This search varies the biaxial strain in the (110) plane for Ga2BiAs (P-4m2) until its mean nearest-neighbour distance comes within 0.0010 Å of 2.5610 Å. Each run uses AM05 in SIESTA. Runs are possible only at -2.25, -1.5, -0.75 and 0 %.

At 0 %, the first result is 2.5816 Å. Because stretching a crystal usually moves its atoms apart, a value that is too high calls for a step toward −0.75 %. That run yields 2.5750 Å. A linear estimate places the target at about −2.34 %. Since −2.25 % is the nearest available setting, the next run uses it and gives 2.5615 Å. The value falls within the tolerance. No further run is needed.